I looked for the biaxial strain in the (010) plane that brings the mean nearest-neighbour distance of Co2GeSeS2 (P2_1) to 2.259 Å, within 0.003 Å, using PET-OMat-S in UPET. We can only run at -2.4, -1.2, 0, +1.2 and +2.4 %, which means the closest match among those is the best we can report.

The first run, at 0 %, gives 2.275 Å. The value so far is too high. Since stretching a crystal usually moves its atoms apart, the next setting to try is -1.2 %, which gave 2.258 Å. That sits within the tolerance of the target, so no further runs are needed. Total: two runs. Between the calculated settings, interpolation puts exactly 2.259 Å at around -1.13 %.